## Tuning the volume per atom of Mo4TeSe3S4 (P3m1) by biaxial strain in the (0001) plane

For Mo4TeSe3S4 (P3m1), the biaxial strain in the (0001) plane is sought at which the volume per atom equals 19.384 Å³ to within 0.040 Å³. The runs use PBE+D3(BJ) in GPAW 26.7.0. Calculations can be done at 0, +0.75, +1.5 and +2.25 % and at no other setting.

The first run, at 0 %, gives 18.896 Å³.

It is known that stretching a crystal usually gives it more volume. With the current value too low, the search continues at +0.75 %, which yields 19.128 Å³.

The last two runs, joined by a straight line, point to about +1.58 %. At +1.5 %, the nearest setting available, the result is 19.363 Å³.

With this value the target of 19.384 Å³ is met, and no further run is needed.